# Locating a required maximum gap near the Fermi level among yttrium-doped crystals that contain oxygen

Among 12 yttrium-doped crystals that contain oxygen, we seek a maximum gap near the Fermi level of 4.1 eV, within 0.1 eV. Each trial is one PBE calculation in VASP. Start from distance to the site's neighbours, known for each candidate from earlier calculations.

| candidate | crystal structure | defect | mean distance to neighbours (Å) |
|---|---|---|---|
| ZrTiO4 | I-4m2 | Y-doped, cell of 30 atoms | 2.2290 |
| MgZn2O3 | P3m1 | Y-doped, +0.75% biaxial strain in the (0001) plane, cell of 24 atoms | 2.1325 |
| Zr3HfO8 | I-42m | Y-doped, cell of 24 atoms | 2.2743 |
| ZrO2 | P2_1/c | Y-doped, cell of 24 atoms | 2.2903 |
| Al2SiO5 | Pnma | Y-doped, cell of 32 atoms | 2.1960 |
| Zr2SiGeO8 | I-4 | Y-doped, cell of 24 atoms | 2.3373 |
| ZrHfO4 | P2_1 | Y-doped, cell of 24 atoms | 2.2866 |
| HfSiO4 | Cmmm | Y-doped, cell of 24 atoms | 2.1993 |
| MgZn3Cd2O6 | R3 | Y-doped, cell of 24 atoms | 2.1769 |
| MgZnO2 | P3m1 | Y-doped, −1% biaxial strain in the (0001) plane, cell of 36 atoms | 2.1348 |
| BaSr2P2O8 | R-3m | Y-doped, cell of 26 atoms | 2.7686 |
| HfO2 | P4_2/nmc | Y-doped, +0.75% biaxial strain in the (001) plane, cell of 24 atoms | 2.2814 |

Use the trend found earlier for yttrium-doped crystals that contain oxygen: a larger distance to the site's neighbours mostly means a larger maximum gap near the Fermi level.

First, Y-doped MgZn2O3. Its maximum gap near the Fermi level comes out as 1.0 eV. To bring the value up, we choose a larger distance to the site's neighbours. Y-doped ZrO2 has 2.2903 Å and gives 3.8 eV. Since the value is too low, Y-doped Zr2SiGeO8 follows, its distance to the site's neighbours being larger at 2.3373 Å. It yields 3.9 eV. Too low, so the next pick has a larger distance to the site's neighbours: Y-doped BaSr2P2O8, 2.7686 Å, giving 4.0 eV. Y-doped BaSr2P2O8 gives 4.0 eV, close enough to 4.1 eV. Four runs were needed.